Target: a band gap of 0.964 eV for WTe2 (single layer), give or take 0.020 eV. The setting to find is the biaxial strain in its plane. Calculations are done with LDA in FLEUR. The crystal structures were relaxed beforehand with PBEsol, a different method from the one used here. The available settings are 0, +1, +2 and +3 %. There are no runs at any other setting.

The first run is at 0 % and gives 1.217 eV. We started at one end of the settings and landed too high. So the search continues on the only side left, with +2 %, giving 0.999 eV. Closer, but not there yet. Further in the same direction, at +3 %, we get 0.906 eV. No available setting hits 0.964 eV within the tolerance. The two neighbours +2 % and +3 % bracket it, and of these +2 % is closer, at 0.999 eV. Linear interpolation between them puts the target at about +2.4 %.